### A target effective hole mass among crystals that contain selenium

Among 12 crystals that contain selenium, which one reaches an effective hole mass of 0.56 mₑ within 0.02 mₑ? The effective hole mass is calculated for a single candidate at a time, using MS-B86bl in VASP 6.6.1. From earlier calculations, the band gap of each candidate is already known, and the table below lists these values.

| candidate | structure | band gap (eV) |
|---|---|---|
| BaSe | CsCl type | 1.674 |
| MgSe | rock salt | 2.295 |
| Ga2Cu2Se3S | C2 | 0.434 |
| Zn3Te2Se | Imm2 | 1.255 |
| Sr3SeS2 | P-3m1 | 2.819 |
| Ga2Cu2SeS3 | C2 | 0.800 |
| GaCuSeS | Cc | 0.617 |
| Mg3Te2Se | Immm | 0.832 |
| Ba3SeS2 | P-3m1 | 2.531 |
| CaSe | CsCl type | 1.264 |
| Ca3SeS2 | P-3m1 | 2.695 |
| SrSe | CsCl type | 1.843 |

To choose the next candidate, we rely on a trend seen in earlier results for crystals that contain selenium: a larger band gap mostly comes with a larger effective hole mass.

Our first choice is CaSe. Its effective hole mass is 0.35 mₑ. The result is below the target, so we pick a crystal with a larger band gap. MgSe, at 2.295 eV, gives 0.39 mₑ. Too low, so we move to a larger band gap and try Sr3SeS2 (2.819 eV). Its result is 0.62 mₑ. From the last two results, a straight line reaches the target at a band gap of about 2.682 eV. We take Ca3SeS2 (2.695 eV), the nearest remaining candidate, and get 0.57 mₑ. So this is the crystal in question, and no further candidates need to be checked.